Among 12 crystals of three elements, we look for one with a minimum direct gap of 0.597 eV, within 0.100 eV. The minimum direct gap is calculated with PBE in Quantum ESPRESSO for one candidate after another.

For each candidate, the table lists the mean nearest-neighbour distance from earlier calculations.

```
candidate        mean nearest-neighbour distance (Å)
Sc3AlO6 (Cm)                                    1.98
LiPN2 (I-42d)                                   1.76
Zn2P2O7 (C2/m)                                  1.63
Ti3Sn3N8 (P-6)                                  1.96
Na4B2O5 (C2/c)                                  1.74
ScAlO3 (I4/mcm)                                 1.92
ZrTi3O8 (P3m1)                                  1.83
GaCuO2 (Pna2_1)                                 1.90
Ti3Se2O4 (C2)                                   1.94
Ga5In2P7 (R3m)                                  2.40
Ba3CaH8 (Pm-3m)                                 2.55
Zn3CdS4 (P3m1)                                  2.38
```

For crystals of three elements, earlier results suggest that mean nearest-neighbour distance and minimum direct gap mostly move in opposite directions. A candidate with a larger mean nearest-neighbour distance is therefore likely to have a smaller minimum direct gap, and we choose accordingly.

1. We begin with ZrTi3O8, for which the calculation gives 3.418 eV.
2. The value lies above the target. Moving to a larger mean nearest-neighbour distance, we calculate Zn3CdS4, whose mean nearest-neighbour distance is 2.38 Å, and get 1.498 eV.
3. Since we are above the target, we choose a crystal with a larger mean nearest-neighbour distance. Ba3CaH8, at 2.55 Å, gives 0.579 eV.

This crystal meets the requirement, which completes the search.